## Finding a crystal with the required minimum direct gap among crystals of space group P4/m

Task: among 13 crystals of space group P4/m, identify one whose minimum direct gap is 1.799 eV to within 0.200 eV. The minimum direct gap is obtained with HSE06@PBE calculations in GPAW, one crystal at a time. The geometries used here come from relaxations with PBEsol. The mean atomic mass, already known for each candidate, is listed below.

```
candidate   mean atomic mass (u)
Sr2HfSnO6                     57
Sr2ZrSnO6                     48
Li2HfWO6                      47
Cs2SnPbCl6                    80
Li2WSnO6                      41
TaNbAg2O6                     59
Cs2ZnSnI6                    121
HfSnPb2O6                     81
Cs2GeSnI6                    122
Na2TaNbO6                     42
Sr2ZrPbO6                     57
Li2TaNbO6                     38
Cs2BaSnI6                    128
```

For crystals of space group P4/m, earlier results show the minimum direct gap is mostly smaller where the mean atomic mass is higher. That points the way.

The calculation for HfSnPb2O6, taken first, gives 3.447 eV. Above target, so the next candidate has a higher mean atomic mass. This is Cs2ZnSnI6, at 121 u, giving 1.893 eV. The result agrees with the target of 1.799 eV within the tolerance, so this is the crystal sought.